**Determination of the biaxial strain in the (001) plane at which AlIn2Cu3O6 (C2/m) attains a specified minimum direct gap**

This record addresses the following question: at which biaxial strain in the (001) plane does the minimum direct gap of AlIn2Cu3O6 (C2/m) reach 1.13 eV, within 0.01 eV? The answer is determined by calculations with PBEsol in the unnamed plane-wave code. Calculations are available only at the following settings: 0, +1, +2 and +3 %.

The search begins at 0 %, where the result is 1.25 eV. The search began at the end of the range of settings. That result exceeded the target, which leaves settings in only one direction. Accordingly, +1 % followed, with a result of 1.19 eV. On a straight line through the last two results, the target lies at approximately +2.0 %. At +2 %, the closest available setting, the value is 1.13 eV. The search therefore ends, having required three runs in total.